Target mean nearest-neighbour distance of ZnSiN2 (P3m1): scan over biaxial strain in the (11-20) plane

The task was to find the biaxial strain in the (11-20) plane at which the mean nearest-neighbour distance of ZnSiN2 (P3m1) reached 1.799 Å, within 0.001 Å. This was answered with calculations using PBE in CP2K 2026.2. Runs were limited to 0, +1, +2 and +3 %, and the answer was sought among these settings only.

We started at 0 %, which gave 1.792 Å. The value at that point was too low. Since stretching a crystal usually moves its atoms apart, the next run used +2 %, which gave 1.799 Å. This met the requirement, and no further runs were made.